Which of 11 films that contain arsenic has an ionisation energy of 4.98 eV, within 0.03 eV? Candidates are run in turn with LDA in CP2K 2026.2. Prior to these calculations, all structures had been relaxed with PBEsol.

Earlier calculations give the following values of band gap for the candidates.

```
candidate	crystal structure	film	band gap (eV)
AlInSbAs(11-20)	P3m1	8.7 Å	1.158
Al4AsP3(11-20)	R3m	7.8 Å	1.236
AlIn2As3(100)	Imm2	8.4 Å	1.115
Ga2In2SbAs3(11-20)	R3m	10.6 Å	0.588
Ga2AsN(11-20)	P3m1	9.0 Å	0.197
AlIn2Sb2As(11-20)	P3m1	4.4 Å	1.329
Ga5As4P(11-20)	R3m	4.0 Å	1.545
In2AsN(11-20)	R3m	5.8 Å	0.210
GaInSbAs(11-20)	P3m1	6.4 Å	0.358
AlGaAsN(11-20)	P3m1	7.0 Å	0.901
Al3AsP2(11-20)	P3m1	9.8 Å	0.842
```

Among films that contain arsenic, a larger band gap has mostly gone with a higher ionisation energy in earlier results, and the search uses this to choose the next candidate.

AlIn2Sb2As(11-20) is calculated first and gives 5.18 eV. Since the result is above target, AlIn2As3(100) is chosen for its smaller band gap of 1.115 eV. It gives 5.15 eV. Too high. Moving to a smaller band gap, Al3AsP2(11-20) (0.842 eV) is calculated and yields 5.66 eV. Against the rule of thumb, the result for Al3AsP2(11-20) increased the distance to the target. Band gap does not account for everything, so further candidates are calculated. Since the result is above target, In2AsN(11-20) is chosen for its smaller band gap of 0.210 eV. It gives 4.98 eV. The value agrees with 4.98 eV within tolerance, which identifies this crystal as the one being searched for.